Target: a volume per atom of 24.68 Å³ for LiI (rock salt), within 0.20 Å³. Parameter: pressure. Method: r2SCAN in GPAW. Permitted settings for the runs: 0, 1, 2, 3 and 4 GPa.

Run 1 at 0 GPa gives 27.41 Å³.

So far the value is too high. It is known that pressure lowers the volume per atom. The next setting is therefore 2 GPa, which gives 25.33 Å³.

A straight line through the last two runs reaches the target at about 2.6 GPa. The nearest available setting is 3 GPa, which gives 24.55 Å³.

This meets the target of 24.68 Å³ within the tolerance, and the search stops here.